### Search for the pressure at which ZrTaNb4N6 (P3m1) reaches a given volume per atom

The search looks for the pressure that brings the volume per atom of ZrTaNb4N6 (P3m1) to 10.658 Å³ within 0.030 Å³, using PBE calculations in VASP 6.6.1. Runs are possible only at 0, 5, 10, 15 and 20 GPa.

A first run at 0 GPa yields 10.993 Å³. The current value is too high. Since pressure lowers the volume per atom, the next run uses 10 GPa, which gives 10.655 Å³. The result lies within the tolerance of the target, and the search stops after two runs.